## Finding a target volume per atom among crystals of the CsCl type

Which of 10 crystals of the CsCl type has a volume per atom of 17.8 Å³, within 0.3 Å³? The volume per atom is calculated with PET-OMat-S in UPET, one candidate at a time.

We already have the mean atomic mass for all candidates, as listed here.

```
candidate  mean atomic mass (u)
CuRu                      82.31
TiCo                      53.40
CdCu                      87.98
PtMo                     145.52
CdAg                     110.14
FePt                     125.46
CoPt                     127.01
ZrOs                     140.73
TiBe                      28.44
CdAu                     154.69
```

Earlier results for crystals of the CsCl type show that those with a higher mean atomic mass mostly have a larger volume per atom. This guides the choice of the next candidate.

Candidate 1 is CuRu. The calculation gives 12.9 Å³. The value falls short, so the next choice is CdAu, with a higher mean atomic mass of 154.69 u. It comes out at 19.5 Å³. A linear estimate through the last two points gives a mean atomic mass of about 136.05 u. The remaining crystal closest to that is ZrOs, at 140.73 u. It comes out at 17.7 Å³. This crystal is the one that was looked for, so the search stops here.